This protocol describes a search for the biaxial strain in the (0001) plane at which the band gap of HfS2 (CdI2 type) equals 1.84 eV within 0.01 eV. All runs use HSE06@PBE in GPAW. All structures come from a preceding relaxation carried out with PBE+D3(BJ). Keep in mind that calculations are possible at -0.8, 0, +0.8 and +1.6 % and at no other settings.

We begin with 0 %, which yields 1.75 eV. That is too low. With one run we cannot tell which way to go, so a second run is made at −0.8 %. It gives 1.69 eV. The direction was wrong. We therefore go to +0.8 %, on the opposite side, and obtain 1.81 eV. The last change helped but did not go far enough. Going on to +1.6 % gives 1.86 eV. The target of 1.84 eV is enclosed by the results for +0.8 % and +1.6 %, two neighbouring settings, but the tolerance is met by neither. The nearer result belongs to +1.6 % and is 1.86 eV. If one joins the two results by a straight line, it crosses the target at about +1.28 %.